## Searching among films that contain phosphorus for a given ionisation energy

We look among 14 films that contain phosphorus for one with an ionisation energy of 5.544 eV, within 0.100 eV. The candidates are calculated one after the other with r2SCAN, using VASP.

The following table shows the band gap of the candidates, as found in earlier calculations.

<table>
<tr><th>candidate</th><th>crystal structure</th><th>film</th><th>band gap (eV)</th></tr>
<tr><td>AlIn2SbP2(010)</td><td>Imm2</td><td>8.6 Å</td><td>0.85</td></tr>
<tr><td>Al2AsP(100)</td><td>Pmn2_1</td><td>3.9 Å</td><td>2.45</td></tr>
<tr><td>Al2InPN2(11-20)</td><td>P3m1</td><td>5.2 Å</td><td>0.81</td></tr>
<tr><td>In4AsP3(010)</td><td>Cm</td><td>4.2 Å</td><td>2.24</td></tr>
<tr><td>Cd2PI(11-20)</td><td>P3m1</td><td>6.5 Å</td><td>1.79</td></tr>
<tr><td>AlTlAsP(11-20)</td><td>P3m1</td><td>6.2 Å</td><td>0.70</td></tr>
<tr><td>Ba3P4(010)</td><td>Fdd2</td><td>18.3 Å</td><td>0.62</td></tr>
<tr><td>Ca4P2O(100)</td><td>I4/mmm</td><td>4.5 Å</td><td>1.38</td></tr>
<tr><td>AlInAsP(11-20)</td><td>P3m1</td><td>6.2 Å</td><td>1.43</td></tr>
<tr><td>Al2SbP(11-20)</td><td>R3m</td><td>12.4 Å</td><td>0.89</td></tr>
<tr><td>Ba2PCl(11-20)</td><td>R-3m</td><td>6.9 Å</td><td>0.85</td></tr>
<tr><td>In3P2N(11-20)</td><td>P3m1</td><td>7.9 Å</td><td>0.95</td></tr>
<tr><td>Al2GaAsP2(010)</td><td>Imm2</td><td>7.8 Å</td><td>1.53</td></tr>
<tr><td>B2PN(11-20)</td><td>R3m</td><td>10.1 Å</td><td>0.21</td></tr>
</table>

Since earlier results for films that contain phosphorus show the ionisation energy mostly to be higher when the band gap is larger, the candidates are chosen with this in mind.

For the first candidate, Al2SbP(11-20), the ionisation energy comes out at 5.096 eV. That is too low, so the next candidate is a crystal with a larger band gap: In3P2N(11-20), whose band gap is 0.95 eV. It gives 5.393 eV. The result is below the target. We therefore move to a larger band gap and take Ca4P2O(100) (1.38 eV), which gives 3.156 eV. Here the rule of thumb fails, as Ca4P2O(100) is further from the target. Since band gap is not all that counts, we proceed with the search. As the result lies below the target, the next choice is In4AsP3(010), with a larger band gap of 2.24 eV. It gives 5.732 eV. As the result lies above the target, the next choice is Cd2PI(11-20), with a smaller band gap of 1.79 eV. It gives 5.487 eV. Since this agrees with 5.544 eV, the crystal sought has been found, after five runs.